# Which of the crystals that contain copper has the desired formation energy

Which of 10 crystals that contain copper has a formation energy of -1.7693 eV/atom, within 0.0500 eV/atom? To answer this, PBEsol calculations are run in ABINIT on one candidate after another. The following table collects the mean nearest-neighbour distance of every candidate, taken from earlier calculations.

| candidate | structure | mean nearest-neighbour distance (Å) |
|---|---|---|
| ScInCu2O4 | P2/m | 1.90 |
| InCuNF | P3m1 | 2.01 |
| ZnCu2GeTe4 | I-4 | 2.56 |
| AlCuAu | half-Heusler | 2.51 |
| BaSrCu4O4 | I-4m2 | 1.96 |
| Ga2CuAgSe4 | I-4 | 2.43 |
| LuCuNCl | P3m1 | 2.09 |
| CuPS | Pnma | 2.15 |
| LiCuCl2 | Pmn2_1 | 2.30 |
| CuPSe | Pnma | 2.23 |

The choice was guided by a trend seen in earlier results for crystals that contain copper, namely that a larger mean nearest-neighbour distance mostly comes with a higher formation energy.

The first candidate is LiCuCl2, and its formation energy comes out as -1.1433 eV/atom.

As this is above the target, the next candidate is LuCuNCl, whose mean nearest-neighbour distance of 2.09 Å is smaller. Its calculation yields -1.0689 eV/atom.

For LuCuNCl, the value moved away from the target rather than towards it. The mean nearest-neighbour distance therefore does not determine the outcome on its own, and the search goes on. Since the result lies above the target, the next candidate should have a smaller mean nearest-neighbour distance. This is ScInCu2O4, with 1.90 Å, and its calculation gives -1.7530 eV/atom.

This crystal is therefore the one that was sought, found after three runs.